At which biaxial strain in the (010) plane does the volume per atom of MgCd5S6 (Cm) reach 25.320 Å³, within 0.050 Å³? We answer this with BEEF-vdW calculations in VASP. Our choice is restricted to -3.6, -2.4, -1.2 and 0 %, because these are the only settings at which a run can be done.

Our first calculation is at −1.2 %. It gives 25.667 Å³. At this point the value is too high. Recall that stretching a crystal usually gives it more volume. Following this, we move to −2.4 %, which gives 25.353 Å³. With this, we are within the tolerance of the target, and no further runs are needed.